Among 12 crystals that contain germanium, the search looks for one with a Debye temperature of 1051 K (within 20 K). Each candidate is calculated separately with MACE-MPA-0 in MACE.

The table below lists the volume per atom of each candidate, taken from earlier calculations.

| candidate | volume per atom (Å³) |
|---|---|
| Sc4GeO8 (C2/m) | 12.3 |
| NiIrGe (Amm2) | 13.6 |
| Co3Pd3Si2Ge (P-6) | 12.9 |
| Si6GeSn4C (Pc) | 22.4 |
| MgSc2GeO6 (P2_1/c) | 10.3 |
| SiGe4C5 (Cm) | 12.1 |
| TiCoSi2Ge2 (R3m) | 15.5 |
| GeB12C2 (Cm) | 8.0 |
| Ge7C (Cm) | 20.2 |
| SiGe7 (P-43m) | 22.9 |
| Ru2SiGe (Pmc2_1) | 14.4 |
| Mg3Si2GeP6 (P31m) | 22.1 |

Within crystals that contain germanium, previous results show an opposite trend between the two properties: as the volume per atom increases, the Debye temperature mostly decreases. The next candidate is chosen with this in mind. The first candidate is Si6GeSn4C, and its Debye temperature comes out as 265 K. Too low, so the next choice is GeB12C2, whose volume per atom is smaller (8.0 Å³). The result is 1062 K. With this result the search is complete. It took two runs in total.